## Finding the strain along [010] under uniaxial stress that gives HfTi3Si4 (Pm) the volume per atom we want

At what strain along [010] under uniaxial stress does the volume per atom of HfTi3Si4 (Pm) reach 16.01 Å³, to within 0.01 Å³? In this example we answer that question with revPBE calculations in SIESTA 5.4.2. Each calculation has to use one of the settings listed here: 0, +1, +2 and +3 %.

At +1 %, the first run comes out at 15.87 Å³. With the value currently too low, we can use the fact that stretching a crystal usually gives it more volume. This points us to +2 %, which gives 15.94 Å³. Using a linear estimate based on the last two runs, the target should lie at about +3.0 %. We try +3 %, the nearest available setting, which gives 16.01 Å³. This is near enough to 16.01 Å³, so we stop after three runs.